Question: at which share of Ge replaced by Al does the volume per atom of TiSiGe (Fdd2) reach 15.39 Å³, within 0.01 Å³? Calculations with PW91 in GPAW answer it. Runs are available only at 0, 25, 50, 75 and 100 %.

First run: 25 %, giving 15.27 Å³.

The value is below the target. With one run the direction is not known, so the second run is at 75 %. Result: 15.40 Å³.

That is close enough to 15.39 Å³. Search done after two runs.